**Fe2P (P-62m): matching a target formation energy by adjusting the share of P replaced by As**

For Fe2P (P-62m), we look for the share of P replaced by As at which the formation energy comes to -0.4619 eV/atom within 0.0200 eV/atom. All runs use PBE and are done in VASP 6.6.1. Runs can be done at 0, 33.3, 66.7 and 100 %, but not at any setting in between or beyond.

At 100 %, the first result is -0.0663 eV/atom.

Starting at one end of the range gave a value above what we want. From here the search can only go one way, so we try 66.7 %. The result is -0.1978 eV/atom.

The change helped, just not enough, so we push on to 33.3 %. The result there is -0.3508 eV/atom.

Drawing a straight line through the last two points puts the target near 9 %, so we run at 0 %, the closest setting available, and get -0.4733 eV/atom.

This lies within the tolerance, and we stop here after four runs.